The goal is a mean nearest-neighbour distance of 2.369 Å for PtSi (Pnma), give or take 0.001 Å. The question is what thickness of a film with (110) faces gets there. We use r2SCAN calculations in the unnamed code to find out. Runs were possible at a fixed set of settings only. These were 4.5, 6.1, 7.6 and 9.1 Å.

The search begins at 6.1 Å, with a result of 2.354 Å. This falls short of the target. A single run cannot show the trend, so we test 9.1 Å. It gives 2.368 Å. That meets the target of 2.369 Å, so the search is over.